The lattice parameter a of ZrHf5N6 (P-6m2) depends on the pressure. We look for the setting that gives 3.127 Å, within 0.003 Å. Each run uses r2SCAN in VASP. Our data set gives results at 0, 4, 8 and 16 GPa only.

The first run, at 0 GPa, gives 3.142 Å. Physics points the way here: pressure usually shortens the lattice parameters. With the value too high, we pick 4 GPa. The result is 3.127 Å. This lies within the tolerance of the target, so the search ends.